Among 11 single layers, one with an electron affinity of 4.648 eV is sought, within 0.100 eV. The candidates are calculated one by one with HSE06@PBE in GPAW. Geometries were taken from a PBEsol relaxation done beforehand. Previously calculated values of the band gap are shown below. Each row is one candidate.

| candidate | band gap (eV) |
|---|---|
| GeI2 | 2.804 |
| MgAl2S4 | 3.182 |
| SnSiO3 | 4.701 |
| ZnSnI4Br2 | 2.031 |
| BiSbBr6 | 3.315 |
| WMoTe2Se2 | 1.776 |
| Na2SnH6O6 | 5.700 |
| In4Se5S | 1.042 |
| ZnAl2S4 | 2.632 |
| CdBiSe2Cl | 1.452 |
| TaNbSe2S2I4 | 2.154 |

For single layers, earlier data link band gap and electron affinity in opposite directions. A larger band gap mostly comes with a smaller electron affinity. The search follows this link.

1. First, WMoTe2Se2 is calculated. It gives 3.225 eV.
2. The value is too low. The next crystal, In4Se5S, has a smaller band gap of 1.042 eV. The result is 5.607 eV.
3. A linear estimate from the last two results points to a band gap near 1.338 eV. The closest remaining candidate is CdBiSe2Cl (1.452 eV). Its result is 4.713 eV.

This crystal is the one that was searched for.